### Tuning the transverse strain of MnRh3B2C2 (P-6m2) by strain along [0001] under uniaxial stress

The question is: what strain along [0001] under uniaxial stress brings the transverse strain of MnRh3B2C2 (P-6m2) to -0.4 %, to within 0.1 %? The calculations use LDA in VASP. Only the following settings can be used in a run: -2.4, -1.2, +1.2 and +2.4 %.

We start at -1.2 %. The result is 0.5 %. The next run uses +2.4 % and gives -1.0 %. This choice follows from two facts: the value so far is too high, and a crystal that is stretched in one direction usually shrinks across it.

A straight line through the last two runs reaches the target at about +1.0 %. The nearest available setting is +1.2 %, and it gives -0.5 %. This result is within the tolerance, and the search ends after three runs.